The task here is to find the biaxial strain in the (10-10) plane at which InN (wurtzite) has a density of 6.633 g/cm³, allowing 0.010 g/cm³ either way. The calculations use SevenNet-l3i5+D3(BJ) in SevenNet 0.13.0. The settings at which I am able to carry out runs are 0, +1, +2 and +3 %.

I start with a run at 0 % and obtain 6.775 g/cm³. My result is too high at this point. Since stretching a crystal usually lowers its density, the next setting should be +1 %. It gives 6.705 g/cm³.

From the last two runs, a straight line suggests about +2.0 %. I take +2 %, the nearest available setting, which gives 6.636 g/cm³. That is close enough to the target of 6.633 g/cm³, and I stop after three runs.